# Finding the biaxial strain in the (010) plane that gives W3MoO12 (Pmm2) a target density

The question is which biaxial strain in the (010) plane brings the density of W3MoO12 (Pmm2) to 6.237 g/cm³ within 0.007 g/cm³. I calculate this with PBEsol in VASP 6.6.1. Runs were possible only at -1, -0.5, 0, +0.5 and +1 %, so the answer is limited to these settings.

At 0 %, the first result is 6.253 g/cm³. The last result was too high. Since stretching a crystal usually lowers its density, the target lies toward +0.5 %, and that run gave 6.217 g/cm³. The closest result I obtained is 6.253 g/cm³, for 0 %. It is not within the tolerance of the target. The neighbouring settings 0 % and +0.5 % bracket 6.237 g/cm³, and a straight line between their results crosses it at about +0.22 %.